To find which of 10 crystals that contain sulfur reaches a volume per atom of 25.07 Å³ within 0.50 Å³, the candidates are calculated one after another with GPAW at the PBEsol level. Each candidate's mean atomic mass, known from the outset, is collected in the table that follows.

| candidate | structure | mean atomic mass (u) |
|---|---|---|
| In4SeC2S | I-4 | 74.3 |
| CdPbSeS | P4/mmm | 107.7 |
| FeH2SO5 | C2/c | 18.9 |
| Cd4TeSeS2 | Pmm2 | 90.0 |
| ZrHf2NbS8 | P-4m2 | 66.5 |
| ZnAu2SnS4 | I-4 | 88.3 |
| Mg2CdSnS4 | P4/mmm | 51.0 |
| Cu2HgSiTe3S | Cm | 96.3 |
| FeSO4F | C2/c | 24.4 |
| ZrHf2TiS8 | I-42m | 62.7 |

Since earlier results for crystals that contain sulfur show that those with a higher mean atomic mass mostly have a larger volume per atom, the mean atomic mass of each candidate offered a guide to where its volume per atom would lie.

In4SeC2S is taken as the first candidate and yields 20.97 Å³. Too low a result leads next to Cu2HgSiTe3S, whose mean atomic mass of 96.3 u is higher, and the calculation gives 25.03 Å³. As this result meets the target within the tolerance, this crystal is the one being looked for, and the search was complete after two runs.